Selecting a crystal from the crystals of three elements by its electronic permittivity

We sought which of 10 crystals of three elements has an electronic permittivity of 17.000, within 0.400, calculating the electronic permittivity one candidate at a time with PBE+D3(BJ) in VASP. Table entries below give the band gap of each candidate as known from earlier calculations.

```
candidate       band gap (eV)
AlHO2 (Pmn2_1)          5.967
ZrPCl (P3m1)            1.742
MoTeSe (R3m)            0.563
BiAsF10 (P4/m)          2.248
MgGeO3 (P4mm)           1.320
SnPN3 (Amm2)            1.425
CaSnO2 (P4mm)           1.429
LiH2N (I-4)             3.569
CdHgI4 (P-4m2)          1.454
HfAsI (P3m1)            1.196
```

Earlier results for crystals of three elements show that those with a larger band gap mostly have a lower electronic permittivity. This guides the choice among the candidates.

The first candidate is HfAsI, with a calculated electronic permittivity of 12.256.

As the result is too low, MoTeSe was taken next because of its smaller band gap, 0.563 eV, and it gives 16.882.

As this value agrees with 17.000 within the tolerance, this is the crystal sought, and the search ends here.